To find which of 12 films that contain carbon came to an ionisation energy of 4.71 eV, within 0.10 eV, candidates were calculated singly in VASP with PBEsol. Values of mean nearest-neighbour distance from earlier calculations were available for all candidates and are given below.

| candidate | crystal structure | film | mean nearest-neighbour distance (Å) |
|---|---|---|---|
| Zn5Si5Se2C5S3(11-20) | – | 8 Å, Se at the surface | 1.98 |
| Zn5Si5C5S3O2(11-20) | – | 8 Å, O at the surface | 1.92 |
| Rb4PdPtC4(010) | C2/m | 10.7 Å | 2.08 |
| Na2PdC2(11-20) | P-3m1 | 4.5 Å | 1.87 |
| HfSi2C3(110) | Cmc2_1 | 14.9 Å | 1.90 |
| Zn5Si5Te2C5S3(11-20) | – | 8 Å, Te at the surface | 2.00 |
| MgSnCS(11-20) | R3m | 5.7 Å | 2.08 |
| LaCN2Cl(010) | P2_1/m | 4.0 Å | 1.78 |
| KLaC2O6(010) | Cm | 10.4 Å | 1.54 |
| KSeCN(010) | Pbcm | 16.7 Å | 1.76 |
| B2CS(11-20) | R3m | 8.7 Å | 1.64 |
| CO2(001) | P4_12_12 | 5.6 Å | 1.31 |

The search was guided by a trend seen earlier for films that contain carbon: where the mean nearest-neighbour distance was larger, the ionisation energy was mostly lower. The first candidate was Na2PdC2(11-20), whose ionisation energy came out as 3.17 eV. The result was too low, so a crystal with a smaller mean nearest-neighbour distance was taken next: B2CS(11-20), whose mean nearest-neighbour distance is 1.64 Å. It gave 4.75 eV. The target was reached by B2CS(11-20), at 4.75 eV.